Calculations with HSE06@PBE in GPAW determine the biaxial strain in the (10-10) plane that brings the minimum direct gap of BN (wurtzite) to 9.33 eV within 0.03 eV. Before these calculations, all structures were relaxed with PBEsol. Of all settings, only -3.6, -2.4, -1.2 and 0 % can be used for runs.

Starting at 0 %, the result is 9.99 eV. With the value from the extreme setting too high, the search moves inward to -2.4 %, which gives 9.65 eV. A straight line through the last two results points to about -4.7 %. The nearest setting, -3.6 %, gives 9.32 eV. The search is complete after three runs, as this result lies within tolerance.